# Finding the pressure that gives La4S3O3 (P2/m) a chosen effective electron mass

Our question is at what pressure the effective electron mass of La4S3O3 (P2/m) reaches 0.772 mₑ, allowing a tolerance of 0.004 mₑ. To answer it, we run calculations with PBEsol in VASP 6.6.1. Only 0, 1.5, 3, 4.5 and 6 GPa are available as settings for the runs, and any answer must be chosen from among them.

We begin with a first run at 0 GPa, which gives 0.753 mₑ.
Since the first run sat at the edge of the available settings and its value was too low, all remaining candidates lie on one side. Of these, 1.5 GPa comes next, and it gives 0.774 mₑ.
This is close enough to 0.772 mₑ to count as a match, so no further runs are needed. In total we made two runs.
For a more precise answer, interpolation between the runs puts exactly 0.772 mₑ at about 1.36 GPa.